# Finding the biaxial strain in the (0001) plane that gives CrWN2 (P-6m2) a target density

This search looks for the biaxial strain in the (0001) plane at which CrWN2 (P-6m2) reaches a density of 11.643 g/cm³, within 0.010 g/cm³. I ran the calculations with PET-OMat-S in UPET 0.3.1. Only the settings -1.5, -1, -0.5 and 0 % are open to me for calculations.

At 0 %, the first result was 11.448 g/cm³.
At this point the result is too low. I know that stretching a crystal usually lowers its density, so the next setting to try is -0.5 %. It gave 11.543 g/cm³.
A straight line through the last two runs reaches the target at about -1.03 %. The nearest available setting is -1 %, which gave 11.642 g/cm³.
The result lies within the tolerance of the target, so no further runs are needed.

The following table gives each run I performed, in the order in which it was done.

| strain (%) | density (g/cm³) |
|---|---|
| 0 | 11.448 |
| -0.5 | 11.543 |
| -1 | 11.642 |